Crystals that contain lutetium with a desired minimum direct gap

The target is a minimum direct gap of 2.88 eV within 0.10 eV. Candidates are 12 crystals that contain lutetium, calculated successively with LDA in the unnamed code. Each candidate's formation energy, taken from earlier calculations, is listed in the table.

| candidate | structure | formation energy (eV/atom) |
|---|---|---|
| LuAl2BiO6 | P4/mmm | -2.93 |
| LuScO3 | R-3c | -3.63 |
| Lu3GaInN5 | R3m | -1.30 |
| LuTaO4 | P-4m2 | -3.43 |
| Lu3GaO6 | R3 | -3.39 |
| La3LuO6 | Cm | -3.72 |
| LuYAl2O6 | I-42m | -3.65 |
| LuSc2BiO6 | P4/mmm | -2.81 |
| LaLuAl2O6 | P4/mmm | -3.59 |
| LaLuNb2O8 | C2 | -3.46 |
| LuScAl2O6 | I-42m | -3.55 |
| LaLuAl2O6 | I-42m | -3.65 |

Earlier results for crystals that contain lutetium show that a higher formation energy mostly goes with a smaller minimum direct gap, which guides the choice.

We start with LaLuAl2O6 (P4/mmm), whose minimum direct gap comes out as 3.63 eV. Too high. A higher formation energy is needed, so LuAl2BiO6 (formation energy -2.93 eV/atom) is calculated, giving 2.93 eV. With this result, the crystal matching 2.88 eV is found.